We seek the pressure at which AlNi2W (Heusler) has a Fermi velocity of 4.144 ×10⁵ m/s, to within 0.010 ×10⁵ m/s. The answer comes from PBEsol calculations run in VASP. Calculations are available only at 0, 4, 8, 12 and 16 GPa.

The first setting tried is 12 GPa. It gives 4.084 ×10⁵ m/s.

The target lies above this value. A second run at 16 GPa is needed to see which way the value moves. It returns 4.140 ×10⁵ m/s. With this value the target is reached within the tolerance. The search is complete.